## Screening crystals that contain tungsten by density

Target: a density of 14.08 g/cm³, within 0.30 g/cm³. The candidates are 11 crystals that contain tungsten. Their density is calculated one by one with PBE in VASP. The mean atomic mass needs no calculation here. The known values are listed below.

```
candidate	mean atomic mass (u)
WCl2F2 (I4/mmm)	59
PdW2Si5 (P4/mmm)	77
WC (wurtzite)	98
NaW (P6/mmm)	103
W3I (Cu3Au type)	170
WSi2B2 (P4mm)	52
InW2O6 (Fm-3m)	64
Mg2AuW (P-6m2)	107
W3Mo (I4/mmm)	162
Ti5WC6 (P-3m1)	41
CuW (WC type)	124
```

Earlier results for crystals that contain tungsten show a trend. Those with a higher mean atomic mass mostly have a higher density. This guides the choice. The rule applies only to crystals that contain tungsten.

W3Mo is calculated first. Its density is 16.37 g/cm³. That is too high. The next candidate has a lower mean atomic mass. It is CuW, with a mean atomic mass of 124 u. It gives 14.25 g/cm³. With 14.25 g/cm³, CuW is close enough to 14.08 g/cm³. The search ends here.